Screening crystals of three elements for a target minimum direct gap

Which of 14 crystals of three elements reaches a minimum direct gap of 3.451 eV, within 0.100 eV? PBEsol+U calculations in VASP test one candidate at a time. All crystal structures had been relaxed with another method, r2SCAN, before these runs.

Already known for all candidates is the mean atomic mass:

| candidate | mean atomic mass (u) |
|---|---|
| PbTiO3 (Amm2) | 60.61 |
| HfSi3O8 (C222) | 32.56 |
| SiPbO3 (Amm2) | 56.66 |
| ZnCdO2 (Pmn2_1) | 52.45 |
| HfPbO3 (Amm2) | 86.74 |
| Li2NiO2 (Immm) | 20.91 |
| SnSiO4 (Imm2) | 35.13 |
| ZnGa2O4 (spinel) | 38.40 |
| VGa3O7 (R3m) | 33.83 |
| CuSbF4 (R-3m) | 43.55 |
| CdZnS2 (Pmn2_1) | 60.48 |
| ZnCdSe2 (Pmn2_1) | 83.93 |
| Mg2ZnO3 (P-3m1) | 27.00 |
| SrTiO3 (cubic perovskite) | 36.70 |

Earlier results for crystals of three elements show that a higher mean atomic mass mostly goes with a smaller minimum direct gap, which guides the choice.

The first candidate, CdZnS2, gives 1.505 eV. Since the result falls short of the target, the next candidate is chosen with a lower mean atomic mass. This is Mg2ZnO3, with a mean atomic mass of 27.00 u, and its calculation yields 3.447 eV. The result meets the target of 3.451 eV, which ends the search with this crystal.